This search aims to identify, among 11 crystals that contain sodium, one whose bulk modulus equals 35.2 GPa within 1.0 GPa. The bulk modulus of each candidate is computed individually with LDA in VASP.

The table below lists the volume per atom of each candidate, as obtained in earlier calculations.

| candidate | structure | volume per atom (Å³) |
|---|---|---|
| NaNO3 | R-3c | 11.221 |
| NaInO | P4/mmm | 15.707 |
| NaF | rock salt | 11.423 |
| NaAgSe | P4/nmm | 20.173 |
| Cs2NaBiF6 | Fm-3m | 17.780 |
| Na4Ag4TeSe2S | I4mm | 20.628 |
| Na3ICl2 | P-6m2 | 24.152 |
| Na2PdC2 | P-3m1 | 17.012 |
| Na5Li3Te4 | P-43m | 27.122 |
| NaTaO3 | cubic perovskite | 12.092 |
| Na2S | antifluorite | 21.634 |

In earlier results for crystals that contain sodium, the volumes per atom and bulk moduli mostly move in opposite directions: a larger volume per atom goes with a lower bulk modulus. The search draws on this.

The search starts with Na2PdC2, for which the calculation gives 54.7 GPa.

To bring the result down, a candidate with a larger volume per atom is needed. The next calculation is for NaAgSe, with a volume per atom of 20.173 Å³, and gives 46.9 GPa.

From the last two results, a straight line gives a volume per atom of about 24.914 Å³ as the estimate for the target. The candidate closest to it among those remaining is Na3ICl2 (24.152 Å³), for which the calculation gives 26.8 GPa.

The straight line defined by the two most recent results reaches the target at a volume per atom near 22.489 Å³. Accordingly, Na2S is calculated next, its volume per atom of 21.634 Å³ being the closest among those left. The result is 33.7 GPa.

Joining the last two results by a straight line places the target near a volume per atom of 21.087 Å³. Among the candidates left, Na4Ag4TeSe2S (20.628 Å³) is the closest, and its calculation yields 45.0 GPa.

No remaining candidate has a volume per atom in the range indicated by the search, from 20.628 Å³ to 21.634 Å³, and the search is therefore closed. That range follows from the results so far together with the rule applied throughout. Of the crystals computed, Na2S came closest, with 33.7 GPa.